The target was a Grüneisen parameter of 1.52, within 0.01. The candidates were 14 crystals with the half-Heusler structure that contain germanium. I calculated one at a time, with PBEsol in VASP. Earlier calculations give the Debye temperature for each candidate:

| candidate | elastic Debye temperature (K) |
|---|---|
| LiInGe | 317.3 |
| ZrNiGe | 441.7 |
| HfNiGe | 383.2 |
| ZrPdGe | 341.8 |
| ZrPtGe | 311.7 |
| ScAuGe | 278.3 |
| TiPdGe | 353.5 |
| NaAlGe | 386.3 |
| TiNiGe | 493.9 |
| NiSiGe | 357.5 |
| LiAlGe | 497.4 |
| HfPtGe | 282.1 |
| CaMgGe | 360.0 |
| TiPtGe | 325.2 |

Earlier results for crystals with the half-Heusler structure that contain germanium show that those with a higher Debye temperature mostly have a smaller Grüneisen parameter. I used that to pick the next candidate. The first candidate was NiSiGe. Its Grüneisen parameter came out at 1.75. The value was too high, so the next candidate needed a higher Debye temperature. ZrNiGe has 441.7 K. Its result was 1.53. That matches 1.52 within the tolerance. This is the one. It took two runs.